### Tuning the transverse strain of NiCu9 (P-6m2) by strain along [11-20] under uniaxial stress

Target: a transverse strain of 0.335 % for NiCu9 (P-6m2), within 0.070 %. The setting varied is strain along [11-20] under uniaxial stress, and the transverse strain is calculated with MACE-MPA-0 using MACE. Only the following settings can be checked: -2, -1, +1 and +2 %.

The first run, at +2 %, gives −0.702 %.

The value so far is too low. Since a crystal that is stretched in one direction usually shrinks across it, the next run moves to −1 %, which gives 0.329 %. With 0.329 % at −1 %, the target is reached in two runs.